To find which of 11 crystals that contain indium has a band gap of 0.79 eV within 0.04 eV, I calculated the band gap for one candidate at a time with PBE in VASP.

For each candidate, the volume per atom is known from earlier work. The table lists them.

```json
[
  {"candidate": "Al5InAs2P4 (Cm)", "volume per atom (Å³)": 22.57},
  {"candidate": "SrIn2P2 (P6_3/mmc)", "volume per atom (Å³)": 26.96},
  {"candidate": "AlGaIn3N5 (Cm)", "volume per atom (Å³)": 13.94},
  {"candidate": "Ga2In2Sb2AsP (Pm)", "volume per atom (Å³)": 28.99},
  {"candidate": "AlIn2AsN4 (Pm)", "volume per atom (Å³)": 14.64},
  {"candidate": "InCuO (Aem2)", "volume per atom (Å³)": 17.80},
  {"candidate": "Ga2InAs3 (P6_3mc)", "volume per atom (Å³)": 25.71},
  {"candidate": "InAu2SnSb2 (R3m)", "volume per atom (Å³)": 26.28},
  {"candidate": "YSc2InN4 (R3m)", "volume per atom (Å³)": 12.70},
  {"candidate": "Al3GaIn2N6 (P31c)", "volume per atom (Å³)": 12.54},
  {"candidate": "YInBN3 (I4mm)", "volume per atom (Å³)": 13.46}
]
```

Earlier results for crystals that contain indium show that those with a larger volume per atom mostly have a smaller band gap. That is a useful guide when choosing the next candidate.

Starting with Al3GaIn2N6, the result is 1.42 eV. To bring the value down, the next candidate needs a larger volume per atom. That is InCuO, with 17.80 Å³, which gives 0.00 eV. The linear estimate through the last two runs is a volume per atom near 14.87 Å³. The best match left is AlIn2AsN4, with 14.64 Å³, giving 0.29 eV. That is too low, so the next candidate should have a smaller volume per atom: YSc2InN4, with 12.70 Å³. It gives 0.78 eV. So this crystal is the one, found after four runs.